## Looking for the right minimum direct gap among crystals that contain bismuth

Out of 16 crystals that contain bismuth, which one has a minimum direct gap of 2.085 eV, within 0.100 eV? We calculate minimum direct gap one candidate at a time with r2SCAN in VASP. The atomic positions and cells were relaxed with PBEsol first. What we do know up front is the mean atomic mass of every candidate:

| candidate | mean atomic mass (u) |
|---|---|
| Bi2Sb2Te5Se (Cm) | 138 |
| ScGaBi2O6 (R-3) | 63 |
| K2NbBiO6 (Fm-3m) | 48 |
| AlBiS3 (R3c) | 66 |
| GaInBi2Se6 (P-6m2) | 108 |
| Sr2TaBiO6 (Pmm2) | 66 |
| Sr2TaBiO6 (R-3) | 66 |
| Ba2TaBiS6 (Fm-3m) | 86 |
| Li2NbBiO6 (R-3) | 41 |
| LuIn2BiO6 (P-3m1) | 71 |
| TlBiI4 (Cmmm) | 153 |
| Al5In3Bi2Sb4P2 (Cm) | 90 |
| PbBiClO2 (Cmcm) | 97 |
| AlBiO3 (R3c) | 57 |
| Ge2Bi2Te3Se2 (Cm) | 123 |
| BiSbTe2S (Pm) | 124 |

For crystals that contain bismuth, a higher mean atomic mass has mostly gone with a smaller minimum direct gap in earlier results, so that's a useful guide here.

1. Starting with Al5In3Bi2Sb4P2, the result is 0.247 eV.
2. Since the result is below the target, we pick Li2NbBiO6 with its lower mean atomic mass of 41 u. That gives 2.034 eV.

This one meets the target of 2.085 eV within the tolerance, which makes it the crystal we were after.